The aim is to find the biaxial strain in the (001) plane at which the maximum atomic spin moment of MnFeCo2 (Imm2) reaches 2.60 μB, within 0.01 μB, using PBEsol calculations in GPAW 26.7.0. At present, the calculations can be carried out at -2.4, -1.2, 0, +1.2 and +2.4 % only.

Starting at 0 %, the calculation gives 2.58 μB. As the value is below the target and the direction is not yet known, a run at +2.4 % follows. The result is 2.70 μB.

With the target between the values at 0 % and +2.4 %, a run at +1.2 % follows, giving 2.64 μB. No available setting gives a result within the tolerance. The target 2.60 μB falls between the results for 0 % and +1.2 %, two neighbours, and 0 % comes closest at 2.58 μB. Interpolating in a straight line gives about +0.4 %.

For reference, all runs carried out so far are collected here in the order they were made.

| strain (%) | max. spin moment of an atom (μB) |
|---|---|
| 0 | 2.58 |
| 2.4 | 2.70 |
| 1.2 | 2.64 |